This part of the work searches over pressure for AuSb2 (Pa-3) until its longitudinal speed of sound matches 3.531 km/s to within 0.020 km/s, using PET-OMAD-S calculations in UPET. For now, the set of settings we can run is limited to 0, 2, 4 and 8 GPa.

The first run, at 0 GPa, gives 3.400 km/s. A value that is too low from the very end of the range narrows things down to one side. Our next run therefore used 4 GPa, and it returned 3.644 km/s. Drawing a straight line through the last two results puts the target near 2.1 GPa. We ran the closest available setting, 2 GPa, and got 3.540 km/s. We are now within the tolerance of the target, so no further runs are needed. In total the search took three runs.